## Choosing the strain along [001] under uniaxial stress that gives CaCdBr4 (P2/m) a target band gap

For CaCdBr4 (P2/m), we look for the strain along [001] under uniaxial stress at which the band gap comes to 4.128 eV, allowing a deviation of 0.005 eV. Each run uses HSE06@PBE in GPAW 26.7.0. These values were computed on structures relaxed beforehand with PBE+D3(BJ). Calculations are available only at the following settings: -3, -1.5, 0, +1.5 and +3 %.

The first run, at +1.5 %, gives 4.098 eV. So far the value is below the target. A second point at -1.5 % gives 4.147 eV. Fitting a straight line to the last two results puts the target at roughly -0.3 %. Running at 0 %, the nearest setting, gives 4.128 eV. This is within the tolerance, so the search ends.